## NbMoS4 (single layer): setting the work function with the biaxial strain in its plane

At what biaxial strain in its plane does the work function of NbMoS4 (single layer) come to 6.318 eV, within 0.006 eV? Calculations with PBEsol in PySCF 2.15.1 answer this. For the geometry, we relied on structures that had already been relaxed with r2SCAN. The available settings are limited to 0, +1, +2 and +4 %.

Our first try is at +1 %, which gives 6.227 eV. That is too low, and a single run doesn't tell us which way to go, so a second run is made at +2 %. It gives 6.258 eV. From a straight line through the previous two runs, the estimate is about +3.9 %. The next run is at +4 %, as near to it as we can get, giving 6.319 eV. That meets the target: at +4 % the value is 6.319 eV, close enough to 6.318 eV, after three runs in total.